The goal is a band gap of 1.138 eV, with a tolerance of 0.100 eV, among 14 crystals that contain aluminium. We work through them one by one with WC calculations in Quantum ESPRESSO. The structures weren't relaxed again. They had been relaxed with PBE before.

We start with the mean atomic mass, which is known for all of them.

| candidate | structure | mean atomic mass (u) |
|---|---|---|
| Al2GaInO6 | Cm | 33 |
| Al4Ga3As7 | R3m | 60 |
| Al2O3 | C2/m | 20 |
| Al5GaSb2As4 | P1 | 62 |
| AlIn2AsP2 | P3m1 | 66 |
| Al2NiRh | P4/mmm | 54 |
| Al2Ga3Sb3P2 | R3m | 69 |
| LaYAl2O6 | P4/mmm | 38 |
| Al2CoNi | P4/mmm | 43 |
| AlInSbAs | Pmm2 | 85 |
| VAlBi | P3_112 | 96 |
| AlInCdO4 | R3m | 45 |
| Al2InP3 | P3m1 | 44 |
| Al4SbAs2P | Pm | 51 |

For crystals that contain aluminium, the mean atomic mass and the band gap have mostly moved in opposite directions in earlier results: a higher mean atomic mass, a smaller band gap. That tells us where to look next.

For the first run we take LaYAl2O6 and get 3.050 eV. We're over the target, so the next candidate should have a higher mean atomic mass. AlIn2AsP2 has 66 u, and it comes out at 0.398 eV. If we draw a straight line through the last two points, the target sits at a mean atomic mass near 58 u. The closest remaining candidate is Al4Ga3As7, at 60 u, which gives 0.660 eV. Using a straight line through the two latest results, we'd want a mean atomic mass of about 49 u. Among those left, Al4SbAs2P is nearest at 51 u, and its result is 0.668 eV. The value is below the target, so we move to Al2InP3, with its lower mean atomic mass of 44 u. It gives 1.198 eV. So this crystal is the match, and the search ends after five runs.